Among 8 crystals with the rutile structure, a crystal with a density of states near the Fermi level of 0.65 states/eV per atom, to within 0.01 states/eV per atom, was sought. Candidates were calculated one after another with LDA, using Quantum ESPRESSO 7.5. The atomic positions and cell shapes were taken from an earlier relaxation with PBEsol. Values of the mean atomic mass, already known for every candidate, are given in the table below.

```
candidate,mean atomic mass (u)
PdO2,46.1
FeF2,31.3
NbO2,41.6
TaO2,71.0
OsO2,74.1
PtO2,75.7
VSe2,69.6
VO2,27.6
```

Earlier work on crystals with the rutile structure had shown a general tendency for a higher mean atomic mass to accompany a lower density of states near the Fermi level, and the search followed this tendency.

1. Starting with NbO2, the calculation gave 0.50 states/eV per atom.
2. The value lay below the target, so the search moved to a lower mean atomic mass. For VO2, with 27.6 u, the calculation gave 0.65 states/eV per atom.

This crystal satisfied the requirement of 0.65 states/eV per atom, and the search closed after two runs.